Out of 13 crystals that contain magnesium, which one has a bulk modulus of 173.14 GPa (within 4.00 GPa)? To find out, we calculated the bulk modulus for the candidates one after the other, using MACE-MPA-0 in MACE.

Earlier calculations give us the formation energy of each candidate, listed in the following table.

```
candidate     structure  formation energy (eV/atom)
MgHf4ZnO10         Amm2                     -3.3054
Mg2ScAl3O8         R-3m                     -3.1647
MgZnIn4O8         F-43m                     -1.8461
Mg3ZnCd2O6           Pm                     -1.9914
MgAgAsS3             Cc                     -0.5293
Mg2AuAs         Heusler                     -0.3969
Mg2Cu3O5            R3m                     -1.4097
MgBi2O6          Pmn2_1                     -1.3128
Li4Mg2SiGeO8         Pm                     -2.5238
Mg2ZnBeTe4          R3m                     -0.6177
Mg2SnO4          spinel                     -2.3823
Mg2SeS             R-3m                     -1.3231
MgCdSn2O4            Pm                     -1.5834
```

Among crystals that contain magnesium, earlier results show that a lower bulk modulus is mostly found where the formation energy is higher. This guided our choice.

We started with Mg2SnO4, which gives 147.85 GPa. This is lower than we want, so we went to Mg2ScAl3O8, whose formation energy of -3.1647 eV/atom is lower. We get 172.50 GPa. So this is the crystal we were looking for.